How the band gap of V2MoO8 (Cmm2) responds to strain along [100] under uniaxial stress

At which strain along [100] under uniaxial stress does V2MoO8 (Cmm2) have a band gap of 1.28 eV, to within 0.01 eV? We address this with PBEsol+U calculations in VASP. Structural relaxation was done separately, using r2SCAN. Calculations could be carried out at -1.5, -0.75, 0, +0.75 and +1.5 % and at no other settings.

At 0 %, the calculation yields 1.20 eV. This is too low. One run does not show which direction to go, so a second run is made at +0.75 %. It gives 1.16 eV.

Fitting a straight line to the last two runs points to about −1.50 %. We take −1.5 % as the nearest option. The result is 1.28 eV. This is close enough to the target value of 1.28 eV. The search therefore ends.

Each run mentioned so far appears in the table below. Rows follow the order in which the runs were made.

```
strain (%)  band gap (eV)
0                    1.20
0.75                 1.16
−1.5                 1.28
```